## Locating the strain along [010] under uniaxial stress that yields a desired minimum direct gap for Ge4TeSe2S (Pm)

For Ge4TeSe2S (Pm), we vary the strain along [010] under uniaxial stress until the minimum direct gap matches 1.692 eV to within 0.007 eV, calculated with B3PW91 in PySCF 2.15.1. Before the calculations, each crystal structure was relaxed with rev-vdW-DF2. Calculations are available only at -2.25, -1.5, -0.75 and 0 %.

Starting from 0 %, the calculation gives 1.608 eV.

The opening run at the edge of the range produced a value that is too low. With one side excluded, the search continues at −0.75 %, which yields 1.640 eV.

A straight line through the last two runs reaches the target at about −1.97 %. The nearest available setting, −2.25 %, gives 1.747 eV.

Linear estimation from the two latest runs gives about −1.48 %. The nearest available setting is −1.5 %, which returns 1.688 eV.

The search is complete after four runs, since this value matches the target within the tolerance.